At which biaxial strain in the (11-20) plane does the density of BN (wurtzite) reach 3.41 g/cm³, give or take 0.01 g/cm³? Calculations with vdW-DF-cx in SIESTA can answer that. The possible settings are -1.6, -0.8, 0, +0.8 and +1.6 %. Runs at other values are not an option.

A first calculation at -1.6 % yields 3.56 g/cm³.

With the current value too high, we can use a simple physical fact. Stretching a crystal usually lowers its density. Following this, the search moves to 0 % and obtains 3.46 g/cm³.

Drawing a straight line through the last two results puts the target near +0.80 %. We take +0.8 %, the closest setting on offer, and get 3.41 g/cm³.

This meets the target of 3.41 g/cm³ within the tolerance, so no further runs are needed. In all, the search took three runs.